At which biaxial strain in the (0001) plane does the density of Bi2Te2Se (R-3m) equal 8.233 g/cm³, within 0.020 g/cm³? PBE+D3(BJ) calculations in VASP 6.6.1 are used to answer this. Runs are available at -4.5, -3, -1.5 and 0 % and at no intermediate or further settings.

Starting at 0 %, the calculated value is 7.874 g/cm³. So far the result is too low. From physics, stretching a crystal usually lowers its density. Accordingly, -1.5 % was run next, and it gave 7.982 g/cm³. A linear estimate based on the last two runs gives -5.0 %. This is rounded to the nearest available setting, -4.5 %, which gives 8.224 g/cm³. Since this is close enough to 8.233 g/cm³, the search is complete.